## Volume per atom of WO3 (Pbcn) as a function of strain along [001] under uniaxial stress: locating a target value

The aim is to find the strain along [001] under uniaxial stress at which the volume per atom of WO3 (Pbcn) reaches 13.67 Å³, to within 0.01 Å³. This is answered with r2SCAN calculations in the unnamed code. Only the settings 0, +1.2, +2.4 and +3.6 % are available for these runs.

Run one is made at 0 % and gives 13.46 Å³. It is known that stretching a crystal usually gives it more volume. With the present value too low, the search therefore moves to +2.4 %, which returns 13.62 Å³.

The last two points, joined by a straight line, meet the target at around +3.2 %. Taking the nearest available setting, +3.6 %, the result is 13.68 Å³. That lies within tolerance of the target of 13.67 Å³, and the search stops after three runs.